Which of 16 crystals that contain hafnium has a formation energy of −0.6652 eV/atom, within 0.0500 eV/atom? We calculate the formation energy for one candidate at a time, with PBE+D3(BJ) in VASP 6.6.1.

For each candidate, earlier calculations provide the mean nearest-neighbour distance. We list these values below.

<table>
<tr><th>candidate</th><th>structure</th><th>mean nearest-neighbour distance (Å)</th></tr>
<tr><td>ZrHf2SeS5</td><td>Cm</td><td>2.5469</td></tr>
<tr><td>HfPtSe4</td><td>P-3m1</td><td>2.5915</td></tr>
<tr><td>Hf2TiSe2S4</td><td>P-3m1</td><td>2.5263</td></tr>
<tr><td>HfSnSe4</td><td>C2/m</td><td>2.6882</td></tr>
<tr><td>ZrHfBr3Cl5</td><td>P1</td><td>2.4333</td></tr>
<tr><td>HfTaW2S8</td><td>P-6m2</td><td>2.4547</td></tr>
<tr><td>HfCl4</td><td>P2/c</td><td>2.3760</td></tr>
<tr><td>Hf2Te2C</td><td>I4/mmm</td><td>2.5139</td></tr>
<tr><td>ZrHfVTe6</td><td>P3m1</td><td>2.8170</td></tr>
<tr><td>Hf2BrN2Cl</td><td>Pmm2</td><td>2.3020</td></tr>
<tr><td>HfSn3S8</td><td>P2/m</td><td>2.5646</td></tr>
<tr><td>HfSn3Se4S4</td><td>Cm</td><td>2.6075</td></tr>
<tr><td>HfPtTe2S2</td><td>Pm</td><td>2.5300</td></tr>
<tr><td>ZrHfS4</td><td>P2_1/m</td><td>2.5415</td></tr>
<tr><td>HfTeSe</td><td>R3m</td><td>2.7508</td></tr>
<tr><td>ZrHfCl8</td><td>P-1</td><td>2.3855</td></tr>
</table>

For crystals that contain hafnium, earlier results link the two properties: when the mean nearest-neighbour distance is larger, the formation energy is mostly higher. We choose candidates with this in mind.

The search begins with HfCl4, at a formation energy of −1.9505 eV/atom. The value falls short. We choose HfSnSe4, whose mean nearest-neighbour distance of 2.6882 Å is larger. The calculation yields −0.7971 eV/atom. A straight line through the last two results puts the target at a mean nearest-neighbour distance of about 2.7239 Å. HfTeSe comes nearest among those left, with 2.7508 Å. It gives −0.9174 eV/atom. The result for HfTeSe moves away from the target. This goes against the rule of thumb. So the mean nearest-neighbour distance is not all that counts. The search goes on. We need a higher value, so we move to a larger mean nearest-neighbour distance. ZrHfVTe6 has 2.8170 Å and gives −0.6478 eV/atom. This is the crystal we are looking for, so the search ends.